For Si2GeO6 (C222), we look for the biaxial strain in the (001) plane that brings the strain normal to the plane to -0.99 %, within 0.20 %. Each run uses PET-OMat-S in UPET 0.3.1. We can only run calculations at -1.6, -0.8, +0.8 and +1.6 %, so those are the settings we have to work with.

Running first at +1.6 %, we get -2.00 %. Right now we are too low. Here the physics helps: a crystal that is stretched in a plane usually gets thinner across it. That points us to -0.8 %, which gives 0.98 %. Fitting a straight line to the last two results, we land at roughly +0.79 %. The closest setting is +0.8 %, and there we get -0.98 %. Close enough: the result sits within the tolerance, so the search ends here.

This table collects the runs described above, in the order we did them.

| strain (%) | normal strain (%) |
|---|---|
| 1.6 | -2.00 |
| -0.8 | 0.98 |
| 0.8 | -0.98 |